A search over the biaxial strain in the (001) plane for the in-plane stress of TaNbW2 (P2/m)

This section determines the biaxial strain in the (001) plane for which TaNbW2 (P2/m) attains an in-plane stress of 6.646 GPa, to within 0.700 GPa, using PBEsol calculations in VASP 6.6.1. It should be kept in mind that the runs are restricted to the settings -2, -1, +1 and +2 %.

As a starting point, a run at -1 % yields -3.176 GPa.

More stretching needs more tensile stress, as is known from physics. With the current value too low, this fixes the side on which the next setting lies, and +2 % was therefore run. Its result was 7.014 GPa.

The value now agrees with the target of 6.646 GPa within the tolerance, and the search is complete after two runs.